### Tuning the minimum direct gap of SrCaTi2O6 (Cmcm) by biaxial strain in the (010) plane

The biaxial strain in the (010) plane is sought at which SrCaTi2O6 (Cmcm) has a minimum direct gap of 2.16 eV, with a tolerance of 0.01 eV. Calculations with PBE in CP2K decide the question. All calculations use structures previously relaxed with PBEsol. The set of permitted settings is restricted to -2.25, -1.5, -0.75 and 0 %.

The first run, at 0 %, gives 2.11 eV. An extreme setting was used first and gave a value below the target. The search is thus confined to the settings on the opposite side, of which −0.75 % is taken next. It yields 2.16 eV. The deviation from 2.16 eV is within the tolerance. The search is complete after two runs.